### Which pressure gives InCu (R-3m) the wanted density?

The question here is at which pressure the density of InCu (R-3m) reaches 8.98 g/cm³, within 0.08 g/cm³. Calculations with PBE in GPAW answer it. Since the calculations can only be done at 0, 5, 10, 15 and 20 GPa, the question really comes down to which of these settings gets closest.

The first run, at 0 GPa, gives 8.02 g/cm³. The current result is too low, and pressure raises the density. Putting those two together, the next setting to try was 5 GPa. It gave 8.56 g/cm³. A straight line through the last two runs reaches the target at about 8.9 GPa. The nearest setting available is 10 GPa, which gives 8.97 g/cm³. That is within the tolerance, so the search stops here.